I am searching 8 crystals that contain lithium for an elastic constant C11 of 146.57 GPa, within 3.00 GPa, calculating one candidate at a time with CHGNet 0.3.0 in the chgnet package.

Earlier calculations give the following volumes per atom for the candidates:

| candidate | volume per atom (Å³) |
|---|---|
| Li2TiMoO6 (R3) | 10.98 |
| LiZnP (half-Heusler) | 15.70 |
| LiGa2Pt (Heusler) | 14.71 |
| LiGa (Fd-3m) | 15.45 |
| Li2NbVO6 (R3) | 10.46 |
| Li2SnO2 (P-3m1) | 11.53 |
| LiGa2Ru (Heusler) | 14.32 |
| Li2NbVO6 (R-3) | 10.40 |

For crystals that contain lithium, earlier results suggest that when the volume per atom is larger, the elastic constant C11 is mostly lower. That guides my next pick.

1. Candidate 1 is Li2NbVO6 (R-3). Result: 237.78 GPa.
2. To bring the value down I chose LiGa2Ru, whose volume per atom of 14.32 Å³ is larger. Its result is 78.49 GPa.
3. That falls short, so I went to a smaller volume per atom with Li2TiMoO6 (10.98 Å³): 147.53 GPa.

That matches 146.57 GPa within tolerance, so I have my crystal.